At which share of Ge replaced by Bi does the density of states near the Fermi level of HfGe2 (Cmcm) come to 0.33 states/eV per atom, within 0.01 states/eV per atom? Calculations with PBE, performed in CP2K, are used to answer this. Calculations are available only at the following settings: 0, 5, 12.5 and 25 %.

A first calculation at 0 % yields 0.29 states/eV per atom. The first run, at the extreme setting, fell short of the target. The search is thus confined to one side, and the next run, at 12.5 %, gives 0.39 states/eV per atom.

Using a linear estimate from the last two runs, the target lies at about 5.0 %. The nearest available setting, 5 %, gives 0.33 states/eV per atom. The result agrees with the target of 0.33 states/eV per atom within the tolerance, so no further runs are needed.